There are 16 crystals of space group Pmmm. We need one with a density of 14.236 g/cm³ within 0.300 g/cm³. Each candidate is run separately with WC in SIESTA.

The search starts from the known mean atomic mass of each crystal, listed here.

| candidate | mean atomic mass (u) |
|---|---|
| ZrHfTiGeO8 | 43.2 |
| HfTa3C4 | 96.2 |
| HfWO4 | 71.1 |
| BaSrMnCoO5 | 46.5 |
| BaSrZrTiO6 | 46.0 |
| Mg3ZnO4 | 25.3 |
| NiRhRu2 | 90.9 |
| ZrTi2MoSi4 | 49.4 |
| NiCuO2 | 38.6 |
| MnFe2CoNi8 | 57.9 |
| Ta2AgAu | 166.7 |
| FeNi3 | 58.0 |
| BaSrTiSnO6 | 48.8 |
| Cd2Sn2TeS3 | 85.8 |
| BaSrTiVO6 | 42.0 |
| ZrHfTi2Si4 | 59.7 |

Guide for the choice: among crystals of space group Pmmm, a higher mean atomic mass has mostly come with a higher density in earlier results.

1. Start: ZrHfTiGeO8, with a density of 6.341 g/cm³.
2. The result is below target. We move to a higher mean atomic mass and pick HfTa3C4 (96.2 u). Result: 14.147 g/cm³.

This is the crystal that was looked for. The search ends after two runs.